Screening crystals of space group R3c that contain oxygen for a chosen shear modulus

We have 12 crystals of space group R3c that contain oxygen, and we want the one whose shear modulus comes to 97.61 GPa, give or take 2.00 GPa. Each candidate gets its own PBE calculation in VASP 6.6.1. Here is the formation energy for each candidate, known from earlier calculations:

```json
[
  {"candidate": "NaNbO3", "formation energy (eV/atom)": -2.55},
  {"candidate": "YGaO3", "formation energy (eV/atom)": -2.67},
  {"candidate": "MgTiO3", "formation energy (eV/atom)": -2.96},
  {"candidate": "LiTaO3", "formation energy (eV/atom)": -2.73},
  {"candidate": "AlInO3", "formation energy (eV/atom)": -2.23},
  {"candidate": "ScAlO3", "formation energy (eV/atom)": -3.23},
  {"candidate": "HfZnO3", "formation energy (eV/atom)": -2.65},
  {"candidate": "RuBiO3", "formation energy (eV/atom)": -0.93},
  {"candidate": "MgPbO3", "formation energy (eV/atom)": -1.62},
  {"candidate": "NiBiO3", "formation energy (eV/atom)": -0.96},
  {"candidate": "LuGaO3", "formation energy (eV/atom)": -2.62},
  {"candidate": "ScInO3", "formation energy (eV/atom)": -2.52}
]
```

Among crystals of space group R3c that contain oxygen, earlier results show that a higher formation energy mostly comes with a lower shear modulus. This guides which candidate we try next. We begin with LuGaO3. The calculation gives 63.58 GPa. As the result falls short of the target, ScAlO3, with a lower formation energy of -3.23 eV/atom, is calculated next and gives 97.78 GPa. That settles it: this is the crystal we were looking for, found after two runs.